The question is which of 10 crystals that contain tungsten has a maximum zone-centre phonon frequency without LO shift equal to 337 cm⁻¹ to within 20 cm⁻¹. Candidates are calculated one after another with MACE-MPA-0, using MACE 0.3.16.

Each candidate is listed with its mean atomic mass, which does not need to be calculated.

```
candidate  structure  mean atomic mass (u)
TaWN2           Pmm2                  98.2
Co5IrW2         Amm2                 106.8
HfWSiC           R3m                 100.6
Cr2WSi6         C222                  50.7
V3WO8           Cmmm                  38.7
AlW2        P4_2/mnm                 131.6
TaW2Mo          P2/m                 161.1
NiW3           Fm-3m                 152.6
PtRuW6        P4/mmm                 174.9
Zr2HfWS8        C2/m                  66.8
```

Earlier results for crystals that contain tungsten show that those with a higher mean atomic mass mostly have a lower maximum zone-centre phonon frequency without LO shift. This guides the choice of candidates. Candidate 1: PtRuW6. Calculated maximum zone-centre phonon frequency without LO shift: 120 cm⁻¹. To raise the result, Co5IrW2 is chosen, whose mean atomic mass is lower (106.8 u). Its value is 264 cm⁻¹. From a linear estimate, the target corresponds to a mean atomic mass near 72.3 u. Zr2HfWS8, with 66.8 u, is the nearest remaining choice and gives 327 cm⁻¹. The search is complete: the crystal sought has been identified after three runs.